Matching the change in volume per atom to a target across carbon-doped crystals that contain silicon

Task: among 11 carbon-doped crystals that contain silicon, find one with a change in volume per atom of −1.952 % ± 0.200 %. Each candidate is calculated separately with PBEsol in the unnamed code. For every candidate, the distance to the site's neighbours is already available from previous calculations and is listed below.

```
candidate  crystal structure                                                            defect  mean distance to neighbours (Å)
SiGe2Sn                P-4m2                                         C-doped, cell of 32 atoms                            2.121
Mo5Si3                I4/mcm                                         C-doped, cell of 32 atoms                            2.466
CdSiN2                Pna2_1                                         C-doped, cell of 32 atoms                            1.836
Si3Ge3N8                  Cc                                         C-doped, cell of 28 atoms                            1.847
Si3N4                 P6_3/m                                         C-doped, cell of 28 atoms                            1.803
MgZnSi2N4                 Pc                                         C-doped, cell of 32 atoms                            1.815
Si                      Ia-3                                         C-doped, cell of 64 atoms                            1.974
MgSiN2                  P3m1                                         C-doped, cell of 36 atoms                            1.885
HfSiSe                P4/nmm  C-doped, −1% biaxial strain in the (001) plane, cell of 48 atoms                            2.325
Pd2SiGe               Pmc2_1                                         C-doped, cell of 32 atoms                            2.569
SiGe6Sn                  R3m                                         C-doped, cell of 32 atoms                            2.107
```

In earlier results for carbon-doped crystals that contain silicon, distances to the site's neighbours and changes in volume per atom mostly move in opposite directions: a larger distance to the site's neighbours, a smaller change in volume per atom. The selection follows this trend. The calculation for C-doped SiGe6Sn, the first candidate, yields −3.461 %. The value falls short of the target, so the next candidate has a smaller distance to the site's neighbours. C-doped MgSiN2, at 1.885 Å, gives 0.395 %. A straight line through the last two results gives a target distance to the site's neighbours of about 2.020 Å. C-doped Si, at 1.974 Å, is the closest one left and yields −1.930 %. That is the crystal sought. Search complete after three runs.